### Target lattice parameter a of AgBr (rock salt): scan over pressure

This search looked for the pressure at which AgBr (rock salt) had a lattice parameter a of 5.55 Å, within 0.01 Å. All runs used PET-OMAD-S in UPET 0.3.1. Runs were limited to 0, 2, 4, 6 and 8 GPa, and the answer was sought among these settings only.

The search began with a run at 0 GPa and a result of 5.68 Å. The value at that point was too high. Since pressure usually shortens the lattice parameters, the next run used 4 GPa, which gave 5.55 Å. The value fell within the tolerance around the target of 5.55 Å, which ended the search.